**Finding the biaxial strain in the (0001) plane that brings CoNiSi4 (R-3m) to a chosen strain normal to the plane**

To find where the strain normal to the plane of CoNiSi4 (R-3m) comes to -0.62 %, within 0.10 %, we vary the biaxial strain in the (0001) plane and calculate each setting with PBEsol in VASP. Only the settings -2, -1, +1 and +2 % are available for calculation.

Starting at -2 %, we get 1.34 %. The value so far is too high. Since a crystal that is stretched in a plane usually gets thinner across it, the next run moves to -1 %, which gives 0.62 %. Fitting a straight line to the last two runs, we expect the target at about +0.7 %. The run at +1 %, the nearest setting, returns -0.61 %. This one is within the tolerance, and the search finishes.

Here are all the runs, in the order they were made.

```
strain (%)  normal strain (%)
-2                       1.34
-1                       0.62
1                       -0.61
```